The aim is to identify one of 14 crystals of three elements with a mean nearest-neighbour distance of 2.751 Å, accurate to 0.030 Å, and LDA+U calculations in the unnamed code are carried out candidate by candidate.

Each candidate's mean atomic mass, known from the outset, is collected in the table that follows.

\begin{tabular}{lr}
\hline
candidate & mean atomic mass (u) \\
\hline
MgCdTe2 (Pmc2\_1) & 98 \\
ZrHfO4 (P-4m2) & 56 \\
TiSiO4 (Cmmm) & 23 \\
Mg2SeS (P3m1) & 40 \\
CoNi2O4 (spinel) & 34 \\
CrWO6 (Pm) & 41 \\
SnSiO4 (Cmmm) & 35 \\
CuScO2 (R-3m) & 35 \\
SrTiO3 (cubic perovskite) & 37 \\
ZnSn3O4 (P-1) & 61 \\
Cd4Se3S (R3m) & 90 \\
ErRh3C (Pm-3m) & 98 \\
Mg4Se3S (R3m) & 46 \\
ZrTiO4 (P-4m2) & 34 \\
\hline
\end{tabular}

Among crystals of three elements, earlier results indicate that a higher mean atomic mass mostly goes together with a larger mean nearest-neighbour distance, which served as a guide in selecting the next candidate.

Beginning with TiSiO4, one obtains a mean nearest-neighbour distance of 1.808 Å.

As the result falls short of the target, the search turns to a crystal with a higher mean atomic mass, namely MgCdTe2 (98 u), and obtains 2.759 Å.

The crystal thus satisfies the requirement, and the search concluded after two runs.